We want to find the thickness of a film with (11-20) faces at which ZnS (wurtzite) has an ionisation energy of 6.138 eV, give or take 0.005 eV. To get there we run PBEsol calculations in VASP 6.6.1. Keep in mind that runs are possible only at 5.7, 7.6, 9.5 and 11.3 Å, and at no other setting.

Starting at 7.6 Å, we get 6.200 eV.

The value is above the target, and one point doesn't show us the direction. A second run at 11.3 Å gives 6.121 eV.

The target lies between the results at 7.6 Å and 11.3 Å, so we try 9.5 Å, which sits between them. It gives 6.138 eV.

This result is close enough to the target of 6.138 eV, which ends the search.